# Tuning the volume per atom of Al5BN6 (P3m1) by changing the pressure

In this example we wanted to know at which pressure the volume per atom of Al5BN6 (P3m1) reached 9.394 Å³, within 0.020 Å³. We answered this with r2SCAN calculations in VASP. We could only run calculations at 0, 2.5, 5, 7.5 and 10 GPa, so we limited the search to these settings.

As a starting point we chose 5 GPa. The result was 9.494 Å³. We were too high at this stage. Since pressure lowers the volume per atom, we moved to 10 GPa, on the side that should correct this. That run gave 9.309 Å³. We drew a straight line through the last two results. It crossed the target at about 7.7 GPa, so we ran the nearest available setting, 7.5 GPa, and got 9.399 Å³. That was close enough, and the search ended here.